Number of layers and the band gap of HfSe2 (CdI2 type)

The aim was to find the number of layers at which the band gap of HfSe2 (CdI2 type) reached 0.29 eV, within 0.01 eV. Each run was an LDA calculation in Quantum ESPRESSO. Before these calculations, all structures were relaxed with PBE+D3(BJ). The settings open to the runs were limited to 1, 2, 3 and 4 layers.

A first run was made at 2 layers, giving 0.36 eV. The value was above the target. With only one run the direction was unknown, so a second run followed at 1 layer, giving 0.46 eV. The last step went the wrong way, so the next run was at 3 layers, on the other side. It gave 0.31 eV. Continuing the same way, the next run was made at 4 layers, giving 0.29 eV. Since this lay within the tolerance, the search was complete.